**Band gap of HfSnPb2O6 (P4/m) as a function of biaxial strain in the (001) plane**

The aim is the biaxial strain in the (001) plane giving HfSnPb2O6 (P4/m) a band gap of 2.217 eV, within 0.008 eV, found by PBEsol calculations in GPAW 26.7.0. The runs are restricted to -2.25, -1.5, -0.75 and 0 %.

At 0 % the result is 2.261 eV. A value above the target at the outermost setting leaves settings on one side only. The next, -1.5 %, yields 2.167 eV. A linear estimate places the target at about -0.70 %. The run at the nearest setting, -0.75 %, yields 2.219 eV. This is within the tolerance of the target, and the search ends.